Here we search for the pressure that gives CuBiSeO (P4/nmm) a density of 9.749 g/cm³, to within 0.040 g/cm³. The calculations are done with LDA, using CP2K. To answer this, we work with a short list of settings: 0, 2.5, 5, 7.5 and 10 GPa. No other settings can be used for the runs.

We begin at 0 GPa. This first run gives 9.100 g/cm³. The value so far is too low. We know that pressure raises the density, so the next setting should lie on the side this points to. We try 5 GPa, which gives 9.563 g/cm³. If we draw a straight line through the last two results, it meets the target at roughly 7.0 GPa. We take the closest available setting, 7.5 GPa, and get 9.767 g/cm³. This is close enough to the target of 9.749 g/cm³, so the search ends after three runs.